This study searches 10 crystals that contain germanium for a minimum direct gap of 2.00 eV within 0.07 eV. Each candidate is evaluated in turn with WC as implemented in SIESTA 5.4.2. Each candidate is listed below together with its mean atomic mass, which is known beforehand.

\begin{tabular}{lr}
\hline
candidate & mean atomic mass (u) \\
\hline
Si3Ge (P-4m2) & 39.22 \\
MgGeAs2 (I-42d) & 61.69 \\
SiGe (R-3m) & 50.36 \\
NaLaGe2O6 (I-42m) & 40.32 \\
Zr2TiGeO8 (I-4) & 35.91 \\
Si11Ge (P3m1) & 31.80 \\
Cs2GeSnBr6 (P4/m) & 93.66 \\
GeO2 (Fd-3m) & 34.88 \\
Si5Ge6Sn (Cm) & 57.91 \\
ZnGeO2 (Pmc2\_1) & 42.50 \\
\hline
\end{tabular}

For crystals that contain germanium, earlier data suggest that the minimum direct gap is mostly smaller where the mean atomic mass is higher, which is used to direct the search.

1. The first candidate, Zr2TiGeO8, gives a minimum direct gap of 3.37 eV.
2. Since the result lies above the target, the next candidate should have a higher mean atomic mass. The choice is Si5Ge6Sn (57.91 u), giving 0.36 eV.
3. The last two results, joined by a straight line, point to a mean atomic mass of about 45.92 u. Among the candidates left, ZnGeO2 is nearest, with 42.50 u, and gives 1.98 eV.

Agreement with 2.00 eV is achieved within the tolerance, identifying this crystal as the one sought.